At which strain along [11-20] under uniaxial stress does the volume per atom of TaNbN2 (P3m1) reach 10.71 Å³, within 0.01 Å³? Calculations with PET-MAD-S 1.6 in UPET answer this. Only the settings -2, -1, 0, +1 and +2 % are available for a run, and the search stays within them.

At 0 %, the first calculation yields 10.64 Å³. At this point the value is too low. The next run uses +2 %, because stretching a crystal usually gives it more volume, and it gives 10.76 Å³.

The last two runs, joined by a straight line, point to about +1.2 %. At +1 %, the nearest available setting, we find 10.70 Å³. With this value inside the tolerance, no further run is needed.